Here we search 12 crystals that contain vanadium for a density of 3.73 g/cm³, allowing 0.30 g/cm³. The calculations use PET-MAD-S 1.6 in UPET 0.3.1 and treat one candidate at a time. We already know the mean atomic mass of each crystal, and the table gives these values.

| candidate | structure | mean atomic mass (u) |
|---|---|---|
| TaVN2 | P-6 | 64.98 |
| VCoSi | Amm2 | 45.99 |
| HfTiV4H8 | I-4 | 31.30 |
| Mg2VBO6 | R3 | 20.64 |
| ScVGaAs | Pmn2_1 | 60.14 |
| Ta3V7Si6 | P-62m | 66.75 |
| TiV | Pmmn | 49.40 |
| VWGe4 | C2/m | 87.55 |
| Ti3V2CN4 | R3m | 31.35 |
| TaV2 | cubic Laves | 94.28 |
| ZrVSi2 | Pmc2_1 | 49.58 |
| K2LiVS4 | Fddd | 33.04 |

For crystals that contain vanadium, earlier results suggest a simple trend: the mean atomic mass and the density tend to rise together, so a higher mean atomic mass mostly means a higher density. We let this trend guide the search. The calculation for TaVN2 comes first and gives 10.27 g/cm³. The result is above the target. We therefore choose a candidate with a lower mean atomic mass, namely Mg2VBO6 at 20.64 u, and obtain 3.61 g/cm³. Since this falls within the tolerance, this crystal is the answer, found after two runs.